The aim is to find the shear strain between [100] and [010] at which the minimum direct gap of Sc2AlIn3N6 (C2/m) reaches 2.276 eV, within 0.005 eV. Calculations with LDA in CP2K answer this. The structures were not relaxed at the level used here. They were relaxed beforehand with r2SCAN. Runs could be carried out at 0, +1.12, +2.25 and +3.38 % and at no other setting.

A first calculation is made at 0 %. It yields 2.336 eV.

The first run was made at an extreme setting. Its result was too high. This left only the settings on one side as candidates. The next choice was +1.12 %, which gave 2.315 eV.

A straight line through the last two runs reaches the target at about +3.2 %. The nearest available setting is +3.38 %, which gives 2.231 eV.

Drawing a straight line through the last two points places the target near +2.2 %. At +2.25 %, the nearest setting, the result is 2.276 eV.

With 2.276 eV at +2.25 %, the target is reached. This took four runs.